### Which pressure brings AlSb (zinc blende) to the target mean nearest-neighbour distance?

We want the pressure that brings the mean nearest-neighbour distance of AlSb (zinc blende) to 2.628 Å, allowing 0.004 Å either way. Calculations with PBEsol in Quantum ESPRESSO 7.5 settle this. Calculations are only available at the following settings: 0, 1.5, 3 and 4.5 GPa.

The starting point is 0 GPa, with a result of 2.663 Å. The value so far is too high. Since pressure usually brings the atoms closer together, the next setting to try is 1.5 GPa, which gave 2.640 Å. That moved in the right direction, though not far enough. The next run is at 4.5 GPa, further on, and gives 2.601 Å. From a straight line through the two latest points, the target should lie near 2.4 GPa. At 3 GPa, the nearest available setting, we get 2.620 Å. This one does not resolve. The target, 2.628 Å, falls between the results for the neighbouring settings 1.5 GPa and 3 GPa, and both are outside the tolerance. 3 GPa is the closer of the two, giving 2.620 Å. A straight-line estimate places the target at about 2.4 GPa.